Out of 14 crystals that contain gold, the search looks for one with a density of 2.87 g/cm³ ± 0.40 g/cm³. Each candidate is calculated in turn with PBEsol in GPAW.

The following table gives the known mean atomic mass for all candidates.

| candidate | mean atomic mass (u) |
|---|---|
| AuBiO2 (P3m1) | 109.49 |
| CeAuSn (P6_3mc) | 151.93 |
| Na6LiAuS4 (C2/m) | 39.17 |
| BeAu (P2_13) | 102.99 |
| Na4Au2CS (Amm2) | 66.25 |
| Ni2AuSn (P-6m2) | 108.27 |
| AuPd3 (Cmmm) | 129.06 |
| Cu2AuI3 (P3m1) | 117.46 |
| Ga3Au (Amm2) | 101.53 |
| AuBiTe4 (P2/m) | 152.72 |
| LiAu3 (Cu3Au type) | 149.46 |
| KMnAuS2 (I-4m2) | 71.03 |
| CsRbInAuCl6 (F-43m) | 74.29 |
| Y2Au2S3O (Pm) | 85.49 |

Among crystals that contain gold, a higher mean atomic mass has mostly gone with a higher density in earlier results, and the search uses this as a guide.

Calculated first, Ga3Au has a density of 9.49 g/cm³. To bring the result down, a crystal with a lower mean atomic mass is chosen, namely Na6LiAuS4 at 39.17 u, and it yields 2.85 g/cm³. The search therefore ends with this crystal, having required two runs in total.